Finding the share of Fe replaced by Pt that gives FeNi (P4/mmm) the wanted volume per atom

Goal: find the share of Fe replaced by Pt that brings the volume per atom of FeNi (P4/mmm) to 13.4 Å³, give or take 0.1 Å³. Method: MACE-MPA-0, code: MACE 0.3.16. Only 0, 25, 50, 75 and 100 % are available as settings for a run.

The first run, at 50 %, gives 12.5 Å³. We are below the target and do not yet know which way to move. So the next run is at 0 %, which gives 11.4 Å³. Fitting a straight line to the last two runs gives an estimate of about 91 %. We take 100 %, as close as we can get, and obtain 13.4 Å³. That is close enough to 13.4 Å³ to count, so the search ends after three runs.